Among 11 crystals of four elements, the search looks for one with a mean nearest-neighbour distance of 2.884 Å, within 0.040 Å. Each candidate is calculated separately with rev-vdW-DF2 in CP2K. Already known for every candidate is the mean atomic mass, listed here:

```
candidate          mean atomic mass (u)
GeSnTeSe (R3m)                     99.5
Zr2HfTiO8 (C222)                   44.7
SiSnPbC (P3m1)                     91.5
Al2Ga2AsN3 (P3m1)                  38.8
AlBCS (P3m1)                       20.5
Nb3ReSe4S4 (P3m1)                  75.8
YTaP2Cl2 (P-6m2)                   67.1
Al4Sb2AsN (R3m)                    55.0
GaInSbAs (Pmm2)                    95.3
HfSnPb2O6 (I4mm)                   80.8
GaGeSbTe4 (R3m)                   110.6
```

Among crystals of four elements, a higher mean atomic mass mostly goes with a larger mean nearest-neighbour distance, according to earlier results. This guides the choice of candidates.

First calculated is GaInSbAs. Its mean nearest-neighbour distance comes out as 2.630 Å. The result is too low, so the next candidate has a higher mean atomic mass: GaGeSbTe4, with 110.6 u. It gives 2.925 Å. Drawing a straight line through the last two results places the target near a mean atomic mass of 108.5 u. Next is GeSnTeSe (99.5 u), which gives 2.888 Å. The value meets the target 2.884 Å within the tolerance, so this crystal is the result of the search.